Using VASP 6.6.1 with PBEsol, we determine the pressure at which the volume per atom of Mg2PtPb (P6_3/mmc) comes to 19.9 Å³, allowing a tolerance of 0.1 Å³. Runs are limited to 0, 0.5, 1 and 2 GPa, and no intermediate settings are available.

A first calculation is made at 0 GPa and gives 20.4 Å³. So far the value is too high. It is known that pressure lowers the volume per atom. The search therefore moves to 1 GPa, which gives 20.1 Å³. A linear estimate from the last two results places the target near 1.67 GPa. We therefore run at 2 GPa, the closest available setting, and obtain 19.9 Å³. This lies within the tolerance, and the search is complete after three runs in total.